Which of 11 crystals that contain tin has a minimum optical phonon frequency of 68.00 cm⁻¹, within 3.00 cm⁻¹? The minimum optical phonon frequency is calculated with PBE+D3 in CP2K for one candidate at a time. For each candidate, the bulk modulus is already available from earlier calculations. Values are listed below.

| candidate | structure | bulk modulus (GPa) |
|---|---|---|
| SiSnC2 | P6_3mc | 158 |
| SnPbCl6 | R3 | 13 |
| Sn2TeSeS2 | P3m1 | 29 |
| In2Ag4SnSb | Pmm2 | 65 |
| ZnSnSeC | I2_12_12_1 | 78 |
| SiGeSn2 | R3m | 49 |
| GeSn2Sb | Cm | 52 |
| SiGeSn2 | P-4m2 | 50 |
| CdSnN2 | P-4m2 | 111 |
| SnPbBr6 | R3 | 13 |
| SiSnC2 | R3m | 133 |

Among crystals that contain tin, a higher bulk modulus mostly goes with a higher minimum optical phonon frequency, according to earlier results. The search uses this.

CdSnN2 is calculated first: 94.95 cm⁻¹.

A candidate with a lower bulk modulus should bring the value down. The next one is ZnSnSeC, whose bulk modulus is 78 GPa, and it gives 74.48 cm⁻¹.

A straight line through the last two results puts the target at a bulk modulus of about 68 GPa. Nearest among those left: In2Ag4SnSb (65 GPa), giving 25.20 cm⁻¹.

In total, three runs were made. The wanted bulk modulus was expected between 65 GPa and 78 GPa, judging by the results and the rule that directed the search. The untried candidates all lie outside this range. The closest result belongs to ZnSnSeC: 74.48 cm⁻¹.